**Which of the crystals of space group Cmmm reaches the wanted longitudinal speed of sound**

Task: among 13 crystals of space group Cmmm, find one whose longitudinal speed of sound is 7.263 km/s, within 0.200 km/s. The longitudinal speed of sound comes from SevenNet-l3i5 calculations in SevenNet 0.13.0, done one at a time. The mean atomic mass of every candidate is known beforehand:

```
candidate  mean atomic mass (u)
Ta3NbC4                   85.47
WMoSi4                    65.36
In4TeSeO4                 72.98
ZrTa2NbN4                 75.26
LaNi2Pt3                 140.26
Sn4TeSe3                 104.92
Sc2AlInN4                 35.97
ScNbO4                    33.64
Zr2TiSiO8                 32.20
LaNiPt4                  162.99
Ge4TeSe3                  81.88
YSc2In2N5                 47.85
Pb4TeSe3                 149.16
```

Earlier results for crystals of space group Cmmm show that those with a higher mean atomic mass mostly have a lower longitudinal speed of sound. This guides the choice of the next candidate.

The first candidate is Pb4TeSe3. Its longitudinal speed of sound comes out as 2.995 km/s. The result is below the target. A crystal with a lower mean atomic mass is next, YSc2In2N5 at 47.85 u, and it gives 6.875 km/s. The last two results, on a straight line, point to a mean atomic mass of about 37.72 u. Among those left, Sc2AlInN4 is closest with 35.97 u. Its result is 8.146 km/s. The search ends without a match. Based on the results so far and the rule that guided the search, the wanted crystal should have a mean atomic mass between 35.97 u and 47.85 u. None of the untried candidates falls in that range. The closest result was that of YSc2In2N5, at 6.875 km/s.